At which share of Si replaced by Al does the mean nearest-neighbour distance of CoSi (P2_13) reach 2.3866 Å, within 0.0040 Å? This section answers the question with PET-OMat-S calculations in UPET. Calculations are available only at 0, 37.5, 50, 75 and 100 %.

The search starts at 75 %, where the result is 2.3379 Å. A value below the target after one run leaves the direction open, so the next run is placed at 50 %. The result is 2.3176 Å. Reversing the direction of the last step, the next run at 100 % gives 2.3841 Å. This lies within the tolerance, and the search ends after three runs.

For reference, the runs described above are listed below in the sequence in which they were made.

\begin{tabular}{lr}
\hline
share replaced (\%) & mean nearest-neighbour distance (Å) \\
\hline
75 & 2.3379 \\
50 & 2.3176 \\
100 & 2.3841 \\
\hline
\end{tabular}